What we set out to find was the biaxial strain in the (010) plane that brought the volume per atom of BaTiAg2Se4 (I222) to 26.991 Å³ within 0.030 Å³, using PET-MAD-S 1.6 calculations in UPET. Only the settings -3, -2, -1 and 0 % are admissible for the calculations.

To begin with we ran at 0 %, and the result was 27.196 Å³.
Since stretching a crystal usually gives it more volume, and our value was too high, we went to −1 % next. It came out at 26.980 Å³.
That fell inside the tolerance, and we were done after two runs.